Using SevenNet-l3i5 in SevenNet, we calculate the longitudinal speed of sound of one candidate after another from 10 crystals of three elements until one comes within 0.10 km/s of 6.87 km/s. For each candidate, the mean nearest-neighbour distance is already known from previous calculations. These values are collected below.

```
candidate,structure,mean nearest-neighbour distance (Å)
Mn2FeSn,Ama2,2.5029
TiAlCo2,P4/mmm,2.5273
MnPtSb,half-Heusler,2.6989
Na2AlIn,F-43m,3.1278
Lu2Pb2O7,C2/m,2.1054
ZrAl6W,P4/mmm,2.7372
CoNiPt2,P2/m,2.6297
Co2NiRh,P3m1,2.4745
CrMoC,P3m1,2.0366
In2AsP,Pm,2.6103
```

Among crystals of three elements, a larger mean nearest-neighbour distance has mostly gone together with a lower longitudinal speed of sound in earlier results, and this is used to choose among the candidates.

The first candidate is In2AsP, whose longitudinal speed of sound comes out as 4.20 km/s.

The result is below the target. We therefore move to a smaller mean nearest-neighbour distance and take CrMoC (2.0366 Å), which gives 6.92 km/s.

The result fits the target, so this is the crystal in question. In all, two runs were made.